# A search of crystals that contain barium for a given transverse speed of sound

Among 8 crystals that contain barium, which has a transverse speed of sound of 1.20 km/s, within 0.05 km/s? We calculate the transverse speed of sound for one candidate after another with PET-OMAD-S in UPET.

Known values of the mean atomic mass for the candidates are as follows.

\begin{tabular}{lrr}
\hline
candidate & structure & mean atomic mass (u) \\
\hline
BaGeF6 & R-3m & 40 \\
Ba2Hg & I4/mmm & 158 \\
BaWMoPbO8 & I-4 & 63 \\
BaMg2Si2 & I4/mmm & 48 \\
BaSrCa2Sn2 & Pmn2\_1 & 90 \\
Ba3Ge2Pb7 & C2/m & 167 \\
BaCa2BiN & P4/mmm & 88 \\
BaHfInSi2 & Cmmm & 97 \\
\hline
\end{tabular}

For crystals that contain barium, earlier results indicate that the transverse speed of sound is mostly lower where the mean atomic mass is higher. The choice of candidates follows this trend.

1. The first run concerns Ba2Hg and gives 1.42 km/s.
2. This result is too high. A crystal with a higher mean atomic mass is tried next. That is Ba3Ge2Pb7, with a mean atomic mass of 167 u. It gives 1.22 km/s.

The condition is satisfied, and the search is complete after two runs.